A worked search through crystals that contain titanium for a given formation energy

Here it is shown how one of 14 crystals that contain titanium can be found with a formation energy within 0.0500 eV/atom of −0.3038 eV/atom. Each calculation is made with rev-vdW-DF2 in VASP and covers a single candidate.

Before the search is started, the known values of mean nearest-neighbour distance for the candidates are listed, taken from earlier calculations.

```
candidate           mean nearest-neighbour distance (Å)
Zr2TiSe3S3 (P3m1)                                2.5631
TiMoSe4 (P-6m2)                                  2.5530
TiReTe4 (P-6m2)                                  2.7441
Ti2SeS3 (P3m1)                                   2.4409
TiReSe4 (P-6m2)                                  2.5463
TiWTe4 (P-6m2)                                   2.7584
TiW3Si5 (Cm)                                     2.6239
TiReS4 (P-6m2)                                   2.4145
Ti2SbP2 (P6_3/mmc)                               2.4960
TiH2 (I4/mmm)                                    1.9083
Ti4TeSe3C2 (Amm2)                                2.3147
TiWMo2S8 (Pmm2)                                  2.4086
TiZnPbO4 (I4mm)                                  2.0891
Ti2W2Te7Se (P3m1)                                2.7281
```

In earlier results for crystals that contain titanium, crystals with a larger mean nearest-neighbour distance mostly showed a higher formation energy. Candidates are therefore picked with this trend in mind.

The first candidate is Ti4TeSe3C2, for which a formation energy of −0.6458 eV/atom is obtained. The result lies below the target. For this reason Ti2SeS3 is taken next, as its mean nearest-neighbour distance is larger (2.4409 Å). A value of −1.3946 eV/atom is obtained. For Ti2SeS3, the result moved away from the target rather than towards it. It can be seen that mean nearest-neighbour distance is not the only thing that matters. The search is therefore carried on. A larger mean nearest-neighbour distance should bring the value up, so TiWTe4 is chosen, with 2.7584 Å. Its result is −0.3159 eV/atom. The crystal that was sought has thus been found.